## C (diamond): biaxial strain in the (001) plane required for a given birefringence

This report covers a search for the biaxial strain in the (001) plane that gives C (diamond) a birefringence of 0.0228 within 0.0030, based on r2SCAN calculations in the unnamed plane-wave code. No settings other than -1.5, -1, -0.5 and 0 % can be run.

The first run, at -0.5 %, gives 0.0144. The value falls short of the target. To establish which way to go, a run at -1.5 % follows. It gives 0.0433. A straight line through the two latest points meets the target near -0.79 %, so -1 % is chosen. Result: 0.0287. No available setting meets the target. Settings -1 % and -0.5 % are adjacent and bracket 0.0228, yet both miss it by more than the tolerance. Closest result: -1 %, with 0.0287. A straight line between the two results crosses the target near -0.79 %.